## CdSiAsP (Cc): share of Si replaced by Ge required for a specified lattice parameter c

Calculations with r2SCAN in VASP are used to find the share of Si replaced by Ge at which CdSiAsP (Cc) has a lattice parameter c of 6.692 Å, within 0.009 Å. The workflow accepts 0, 25, 50, 75 and 100 % as settings and no others.

A first calculation at 50 % gives 6.781 Å. The value is above the target, and the direction is not yet known. A second run is made at 100 %, giving 6.870 Å. The linear estimate from the last two runs is about 0 %. The run at 0 %, the closest available setting, gives 6.693 Å. The target of 6.692 Å is met within the tolerance after three runs.